Target: a mean nearest-neighbour distance of 1.900 Å (within 0.003 Å) for RuO2 (rutile). The thickness of a film with (001) faces is varied and each setting is calculated with r2SCAN in the unnamed code. The answer is limited to the computed settings, which are 6.2, 10.8, 15.5 and 20.1 Å.

Starting at 15.5 Å, the run gives 1.909 Å. This is too high, and one run does not show which way to go, so a second run is made at 20.1 Å. It gives 1.915 Å.

Wrong direction: the next run is at 10.8 Å, on the other side, giving 1.898 Å. This is within the tolerance of the target, and the search ends after three runs.